## Searching films that contain palladium for a given maximum atomic spin moment

Using SIESTA with PBE, the maximum atomic spin moment is calculated for one of 14 films that contain palladium after another, until one comes within 0.100 μB of 3.080 μB. The crystal structures were relaxed with PBEsol before these calculations.

Earlier calculations already give the density of states near the Fermi level for every candidate, as listed here.

<table>
<tr><th>candidate</th><th>crystal structure</th><th>film</th><th>DOS within 0.2 eV of the Fermi level (states/eV per atom)</th></tr>
<tr><td>Ni6PdPt(110)</td><td>–</td><td>8 Å, Pt at the surface</td><td>1.70</td></tr>
<tr><td>VMnNiPd(110)</td><td>–</td><td>8 Å, V at the surface</td><td>1.11</td></tr>
<tr><td>CoNiPd(110)</td><td>I4mm</td><td>3.7 Å</td><td>1.34</td></tr>
<tr><td>Fe2PdPt(110)</td><td>Pmmm</td><td>8.7 Å</td><td>0.87</td></tr>
<tr><td>InNi3Pd(100)</td><td>–</td><td>7 Å, In at the surface</td><td>1.37</td></tr>
<tr><td>Fe3Ni5Pd2B10(010)</td><td>–</td><td>7 Å, Pd at the surface</td><td>0.43</td></tr>
<tr><td>Fe2CoPd(110)</td><td>P4/mmm</td><td>5.7 Å</td><td>0.64</td></tr>
<tr><td>Co2NiPd(110)</td><td>Pmmm</td><td>6.2 Å</td><td>1.16</td></tr>
<tr><td>Ni6AuPd(110)</td><td>–</td><td>8 Å, Au at the surface</td><td>1.62</td></tr>
<tr><td>Ni3PdPt2(100)</td><td>–</td><td>8 Å, Pt at the surface</td><td>1.46</td></tr>
<tr><td>Mn2Ni3Pd(100)</td><td>–</td><td>8 Å, Mn at the surface</td><td>0.86</td></tr>
<tr><td>CoNi2Pd2(110)</td><td>I4mm</td><td>7.4 Å</td><td>1.44</td></tr>
<tr><td>MnCrNiPd(110)</td><td>–</td><td>8 Å, Cr at the surface</td><td>1.07</td></tr>
<tr><td>CoNiPd2(110)</td><td>–</td><td>8 Å, Co at the surface</td><td>1.62</td></tr>
</table>

For films that contain palladium, earlier results point to a simple pattern: the density of states near the Fermi level and the maximum atomic spin moment tend to move in opposite directions. A higher density of states near the Fermi level mostly means a smaller maximum atomic spin moment, and the choice follows from that.

The first crystal calculated is Ni6AuPd(110). Its maximum atomic spin moment is 0.733 μB.

To bring the value up, a crystal with a lower density of states near the Fermi level is needed. Fe2PdPt(110), with a density of states near the Fermi level of 0.87 states/eV per atom, gives 3.074 μB.

This is the crystal that was being looked for, so the search ends here.